Biaxial strain in the (001) plane required for a target minimum direct gap in SrCa3Zn2N4 (Amm2)

This entry documents a search for the biaxial strain in the (001) plane at which SrCa3Zn2N4 (Amm2) attains a minimum direct gap of 0.93 eV (tolerance 0.01 eV), using PBEsol in VASP. Calculations are available only at the following settings: -0.75, 0, +0.75 and +1.5 %.

The search begins at 0 %, where the result is 0.86 eV.

The result lies below the target. To establish the direction, a second calculation is performed at +1.5 %, which yields 0.92 eV.

This is within the tolerance, and the search ends here.